The task was to set the strain along [001] under uniaxial stress so that TiRh (P4/mmm) had a uniaxial stress of -3.337 GPa, within 0.400 GPa. Calculations with PBEsol in SIESTA answered it. We could run the calculations at -3, -1.5, +1.5 and +3 % and at no other settings.

First we tried +1.5 %. That gave 2.175 GPa.
We had a value that was too high. The physics was clear: more stretching needs more tensile stress. So -3 % came next. Its result was -3.092 GPa.
This was within the tolerance. The search stopped.